The question here is at which biaxial strain in the (0001) plane the mean nearest-neighbour distance of Ba2CuO2F (R-3m) reaches 2.2361 Å, within 0.0006 Å, and calculations with r2SCAN+D3(BJ)-ATM in the unnamed plane-wave code are used to answer it. Runs are possible at no settings other than -1, 0, +1 and +2 %, so the question can be answered only to within the spacing of this set.

At 0 %, the starting point, the result is 2.2285 Å.

It is known that stretching a crystal usually moves its atoms apart. With the current value too low, this fixes the side on which the search must continue, and the run with +2 % returned 2.2358 Å.

That is close enough to 2.2361 Å, so no further run is needed.